**Formation energy among crystals of space group Cmmm**

Using r2SCAN in VASP, we calculate the formation energy of 13 crystals of space group Cmmm one by one until we find a formation energy of -2.16 eV/atom within 0.10 eV/atom.

Earlier calculations give the mean nearest-neighbour distance of each candidate, as listed in the table below.

| candidate | mean nearest-neighbour distance (Å) |
|---|---|
| Zn2CdCo6Si3 | 2.38 |
| SnPb7Se4S4 | 3.00 |
| ScAlIn2N4 | 2.19 |
| Na2YTe2F | 2.72 |
| LaTaO4 | 2.05 |
| Ta2S5 | 2.38 |
| ZrHfNi8As4 | 2.40 |
| WMo2O9 | 1.90 |
| TaNbAl6 | 2.71 |
| Ta2NbC3 | 2.23 |
| Ba3ZrSn2O9 | 2.24 |
| SrCaZr2O6 | 2.18 |
| In2Ag9Au | 2.90 |

For crystals of space group Cmmm, earlier results suggest a simple rule: a larger mean nearest-neighbour distance usually means a higher formation energy. We let this rule steer the search.

1. The first calculation, for In2Ag9Au, gives -0.05 eV/atom.
2. The value exceeds the target. Next is Zn2CdCo6Si3, with a smaller mean nearest-neighbour distance, namely 2.38 Å. The calculation gives -0.20 eV/atom.
3. That is too high, so the next candidate has a smaller mean nearest-neighbour distance: WMo2O9, with 1.90 Å. It gives -2.10 eV/atom.

That makes it the crystal we set out to find.